This search determined the share of Se replaced by Te at which the lattice parameter a of MgZnSe2 (R3m) equalled 4.42 Å within 0.02 Å, using PBEsol in the unnamed code. The available settings were limited to 0, 25, 50, 75 and 100 %, and no runs were made at other values.

A first calculation at 75 % yielded 4.33 Å. With the result too low and no direction yet known, the next run was placed at 100 %. It gave 4.41 Å. This lay within the tolerance, and no further settings were tried.